Calculations (vdW-DF-C09, SIESTA 5.4.2) are used to find at which strain along [0001] under uniaxial stress the mean nearest-neighbour distance of NiPt (WC type) equals 2.61 Å, to within 0.01 Å. Only the settings 0, +1.2, +2.4 and +3.6 % are available for calculation.

The first run is made at +1.2 %. Result: 2.63 Å.

The value so far is too high. Since stretching a crystal usually moves its atoms apart, the next setting was taken on the side this indicates: 0 %, which gave 2.61 Å.

This is within the tolerance, and the search ends.